To find out at which biaxial strain in the (111) plane the static permittivity of La2O3 (Ia-3) equals 19.0 to within 0.1, a series of r2SCAN calculations was run in the unnamed code. Only the settings 0, +0.8, +1.6 and +2.4 % were available for the runs.

I started with a run at 0 %, which gives 17.3. A value below the target was obtained in the first run, which used a setting at one end of the range. The search is therefore continued on the one remaining side, with +1.6 %. The result is 18.3. A linear estimate from the last two runs puts the target near +2.72 %, so I chose the nearest available setting, +2.4 %, where the result is 19.0. This meets the target of 19.0 within the tolerance, which brought the search to an end.